Selecting from crystals of three elements by effective electron mass

Among 14 crystals of three elements, the search is for one with an effective electron mass of 0.276 mₑ within 0.040 mₑ, using PBE calculations in SIESTA, one candidate at a time. The crystal structures had been relaxed with PBEsol before these calculations.

For each candidate, the minimum direct gap is already known from earlier calculations:

```json
[
  {"candidate": "Y4InN5", "structure": "R-3m", "minimum direct gap (eV)": 1.17},
  {"candidate": "GaBO3", "structure": "R-3c", "minimum direct gap (eV)": 4.13},
  {"candidate": "GaInS3", "structure": "R3c", "minimum direct gap (eV)": 0.59},
  {"candidate": "ZrSi5N8", "structure": "Pm", "minimum direct gap (eV)": 2.73},
  {"candidate": "TaNbO5", "structure": "P2_1/m", "minimum direct gap (eV)": 2.75},
  {"candidate": "Si2SnO6", "structure": "C2", "minimum direct gap (eV)": 3.56},
  {"candidate": "HfSi5N8", "structure": "Pm", "minimum direct gap (eV)": 3.04},
  {"candidate": "ZrHfO4", "structure": "Pmmn", "minimum direct gap (eV)": 4.16},
  {"candidate": "AlGa2P3", "structure": "P3m1", "minimum direct gap (eV)": 2.04},
  {"candidate": "SrTiO3", "structure": "cubic perovskite", "minimum direct gap (eV)": 2.23},
  {"candidate": "ScInN2", "structure": "Cm", "minimum direct gap (eV)": 1.47},
  {"candidate": "LuNbO4", "structure": "P2_1", "minimum direct gap (eV)": 2.76},
  {"candidate": "ZnSnO3", "structure": "C2/m", "minimum direct gap (eV)": 1.82},
  {"candidate": "AlGa2As3", "structure": "I-4m2", "minimum direct gap (eV)": 0.91}
]
```

The choice draws on earlier results for crystals of three elements: those with a larger minimum direct gap mostly show a larger effective electron mass.

1. The search opens with HfSi5N8, which gives 0.940 mₑ.
2. This is too high, so a crystal with a smaller minimum direct gap is next: ScInN2, with 1.47 eV. It gives 0.488 mₑ.
3. According to a straight line through the last two points, a minimum direct gap of about 0.73 eV should meet the target. The closest remaining choice, GaInS3 at 0.59 eV, gives 0.071 mₑ.
4. A straight line through the last two results puts the target at a minimum direct gap of about 1.02 eV. Of those left, AlGa2As3 comes nearest (0.91 eV), and it gives 0.061 mₑ.
5. This does not follow the rule of thumb: AlGa2As3 lies further from the target than before, so more than the minimum direct gap is involved. The search continues. Since the result is below the target, the next candidate has a larger minimum direct gap. The choice is Y4InN5 (1.17 eV), which gives 0.311 mₑ.

Its value matches the target of 0.276 mₑ within the tolerance, so the search ends here.